Selecting, from crystals that contain chlorine, a crystal of given electronic permittivity

The question considered here is which of 9 crystals that contain chlorine reaches an electronic permittivity of 3.282 to within 0.040. Calculations in VASP with PBE+D3(BJ) address it, candidate by candidate. Earlier calculations provide the band gap for every candidate. These values are collected below.

\begin{tabular}{lrr}
\hline
candidate & structure & band gap (eV) \\
\hline
CdCl2 & fluorite & 1.5 \\
BaCl2 & fluorite & 5.5 \\
BaCl2 & P-62m & 4.6 \\
CdGeCl6 & R3 & 2.5 \\
LiCl & rock salt & 6.7 \\
RbCl & rock salt & 5.0 \\
MgCl2 & CdI2 type & 5.6 \\
CsCl & rock salt & 5.0 \\
KNbCl6 & I-4m2 & 2.1 \\
\hline
\end{tabular}

For crystals that contain chlorine, previous results suggest that the band gap and the electronic permittivity tend to move in opposite directions: those with a larger band gap mostly have a lower electronic permittivity. This serves as a guide in the present search.

1. Starting with LiCl, the calculated electronic permittivity is 3.020.
2. The result is below the target, which points to a crystal with a smaller band gap. For MgCl2, with a band gap of 5.6 eV, the value obtained is 2.877.
3. This departs from the rule of thumb: the result for MgCl2 lies further from the target, so factors other than the band gap must also play a part. Since the result falls short of the target, the next candidate is chosen with a smaller band gap. This is BaCl2 (P-62m), with a band gap of 4.6 eV, and its calculation yields 3.297.

As this value is within the tolerance of the target, the search is concluded, and this crystal is the one sought.